Our task is to find, among 10 crystals that contain manganese, a crystal with a Fermi velocity of 3.23 ×10⁵ m/s, within 0.10 ×10⁵ m/s. Each candidate gets its own revTPSS calculation in VASP.

Here is the mean atomic mass for all the candidates, known before we begin:

| candidate | structure | mean atomic mass (u) |
|---|---|---|
| MnCdTeSe | P3m1 | 93.48 |
| MnCoS | half-Heusler | 48.64 |
| MnAl | CsCl type | 40.96 |
| MnPt3 | Cu3Au type | 160.04 |
| MnFe | CsCl type | 55.39 |
| MnZnTeSe | P3m1 | 81.72 |
| MnPd | CsCl type | 80.68 |
| MnAu3 | Cu3Au type | 161.46 |
| MnFeNiPd | P4mm | 68.97 |
| MnBi | NiAs type | 131.96 |

Earlier results for crystals that contain manganese show that those with a higher mean atomic mass mostly have a higher Fermi velocity. We use that to pick which candidate to try.

First up is MnAu3. It comes out at 6.58 ×10⁵ m/s. The result is above the target, so we go for a lower mean atomic mass. With MnFeNiPd, at 68.97 u, we get 3.84 ×10⁵ m/s. A straight line through the last two results puts the target at a mean atomic mass of about 48.38 u. Of the crystals left, MnCoS comes nearest, at 48.64 u, and gives 2.43 ×10⁵ m/s. We take a linear estimate through the last two results: a mean atomic mass of about 60.17 u. The best match left is MnFe, at 55.39 u, which gives 3.17 ×10⁵ m/s. This crystal meets 3.23 ×10⁵ m/s, and we need to look no further.